Which strain along [11-20] under uniaxial stress brings the band gap of Na2TiWO6 (R3) to 2.09 eV, within 0.01 eV? The answer is sought with PBEsol in SIESTA. A relaxation with PBE preceded these calculations and fixed the structures. Calculations are available only at the following settings: -1.5, -1, -0.5 and 0 %.

At 0 %, the result is 2.15 eV.

Starting at an extreme setting gave a value above the target. The remaining candidates therefore all lie on one side, and -1 % is tried next. The result is 2.04 eV.

Drawing a straight line through the last two results puts the target near -0.55 %. At the nearest setting, -0.5 %, the result is 2.09 eV.

The result is close enough to the target of 2.09 eV, and the search stops here.